We sought the crystal among 13 crystals of space group R-3m that contain germanium whose transverse speed of sound is 3.31 km/s, within 0.10 km/s. The transverse speed of sound was calculated for one candidate at a time with PBEsol in the unnamed code.

The table below lists the mean nearest-neighbour distance of each candidate, taken from earlier calculations.

| candidate | mean nearest-neighbour distance (Å) |
|---|---|
| SiGe4 | 2.420 |
| Pt4GeTe5 | 2.755 |
| GePb4Te5 | 3.148 |
| GeSnS2 | 2.737 |
| Ge5SnN8 | 1.945 |
| Cs4TiGeCl12 | 2.611 |
| HfGe5N8 | 1.944 |
| Ge3Sn3N8 | 2.038 |
| Cs4ZrGeCl12 | 2.661 |
| TiTaGe2 | 2.567 |
| Cs4HfGeCl12 | 2.654 |
| Zr3Ge3N8 | 2.041 |
| Mg3ZnGe2O8 | 1.870 |

Among crystals of space group R-3m that contain germanium, a larger mean nearest-neighbour distance mostly goes with a lower transverse speed of sound, according to earlier results. We use this to guide the search.

For the first candidate, Cs4HfGeCl12, the transverse speed of sound came out as 1.28 km/s. The value was too low. The next candidate, Ge3Sn3N8, has a smaller mean nearest-neighbour distance of 2.038 Å, and it gave 4.04 km/s. To lower the result, the next candidate needed a larger mean nearest-neighbour distance. SiGe4, with 2.420 Å, gave 3.32 km/s. It is therefore the crystal that was looked for. The search required three runs.